Exercise: which of 8 crystals of space group R-3c has an effective electron mass of 0.48 mₑ, within 0.03 mₑ? The effective electron mass is calculated with PBE in SIESTA, one candidate at a time. The structures used here come from an earlier relaxation with PBEsol. Each candidate's minimum direct gap is known from earlier calculations and is shown in the table.

| candidate | minimum direct gap (eV) |
|---|---|
| Al2S3 | 2.76 |
| AlBO3 | 5.99 |
| In2S3 | 0.75 |
| Ga2S3 | 0.71 |
| Ga2O3 | 2.91 |
| Sc2O3 | 4.29 |
| GaBO3 | 4.13 |
| Al2O3 | 6.13 |

To choose, we look at earlier results for crystals of space group R-3c. There, a larger effective electron mass mostly goes with a larger minimum direct gap.

Start with AlBO3. Its effective electron mass is 0.91 mₑ. We are too high. A crystal with a smaller minimum direct gap should help. Sc2O3 has 4.29 eV and gives 1.60 mₑ. For Sc2O3 the value moved the wrong way. The rule of thumb fails here. The minimum direct gap alone does not decide the result. We continue. We are too high. A crystal with a smaller minimum direct gap should help. Ga2S3 has 0.71 eV and gives 0.08 mₑ. The value falls short of the target. Next is Al2S3, with a larger minimum direct gap, namely 2.76 eV. The calculation gives 0.46 mₑ. This crystal meets the target of 0.48 mₑ. We stop after four runs.